**Matching a target density across crystals that contain zirconium**

This page follows a search among 11 crystals that contain zirconium for a density of 6.510 g/cm³, within 0.200 g/cm³. Each candidate gets its own PBE calculation in VASP.

The known mean atomic mass of every candidate appears in the following table.

| candidate | mean atomic mass (u) |
|---|---|
| Zr2C (P4_2/mnm) | 64.82 |
| ZrSi7 (R3m) | 35.98 |
| Rb2ZrH4 (Cmmm) | 38.03 |
| Li3ZrN2 (P4/mmm) | 23.34 |
| Zr2Pb3C3 (Cmmm) | 105.01 |
| Zr3TiC4 (Pmmm) | 46.20 |
| Zr2Mo (cubic Laves) | 92.80 |
| Zr2In3 (R-3m) | 105.38 |
| Zr3MoS (P4mm) | 80.34 |
| CaZrN (P4/mmm) | 48.44 |
| Rb2ZrH4 (P6/mmm) | 38.03 |

We choose candidates using a trend from earlier results for crystals that contain zirconium: where the mean atomic mass is higher, the density is mostly higher.

We begin with Rb2ZrH4 (Cmmm) and obtain a density of 2.892 g/cm³.

The result is too low. Next comes Zr2Mo, whose mean atomic mass is higher at 92.80 u, and it yields 7.499 g/cm³.

Fitting a straight line to the last two results gives about 81.04 u for the mean atomic mass. The closest candidate left is Zr3MoS (80.34 u), which yields 6.575 g/cm³.

This crystal matches the target of 6.510 g/cm³, and the search ends.